The question is which of 10 crystals of three elements reaches a density of 6.5 g/cm³, with a tolerance of 0.2 g/cm³. Candidates are calculated individually with revPBE in SIESTA. Known values of mean atomic mass for all candidates are listed here.

| candidate | structure | mean atomic mass (u) |
|---|---|---|
| TiNbRu2 | P4/mmm | 85.7 |
| Ti3NbSi4 | Pmmm | 43.6 |
| GeSnO4 | I-4 | 42.6 |
| ZrMoO5 | Pm | 38.2 |
| Ni7IrSi4 | P-3m1 | 59.6 |
| Ge3Sn3C2 | R3m | 74.8 |
| V4HCl | P-1 | 40.0 |
| ZnSiO3 | C2/m | 28.3 |
| NbWO4 | Cmmm | 56.8 |
| ScTaO4 | Cmc2_1 | 48.3 |

The choice is guided by earlier results for crystals of three elements: a higher density is mostly found where the mean atomic mass is higher.

NbWO4 is calculated first and gives 8.0 g/cm³. Above target. Next is GeSnO4, chosen for its lower mean atomic mass (42.6 u), with the result 3.6 g/cm³. Fitting a straight line to the last two points gives a target mean atomic mass near 52.0 u. ScTaO4, with 48.3 u, is the nearest candidate left and gives 6.1 g/cm³. No remaining candidate has a mean atomic mass between 48.3 u and 56.8 u, which is where the results and the search rule place the wanted crystal. The search therefore ends without a match after three runs. Of the crystals computed, ScTaO4 came closest, with 6.1 g/cm³.